# How the pressure changes the lattice parameter b of Ti3NbSi2Ge2 (Pmmm)

The target is a lattice parameter b of 4.49 Å for Ti3NbSi2Ge2 (Pmmm). A deviation of up to 0.01 Å is acceptable. We change the pressure and calculate with PBEsol in GPAW 26.7.0. Only the following settings can be chosen for a run: 0, 4, 8 and 16 GPa.

We begin at 8 GPa. The first run gives 4.34 Å. The current value is too low. Here the physics helps, since pressure usually shortens the lattice parameters. The next setting is therefore 0 GPa. It gives 4.49 Å. The target is reached at 0 GPa. The calculated value there is 4.49 Å. We used two runs in total.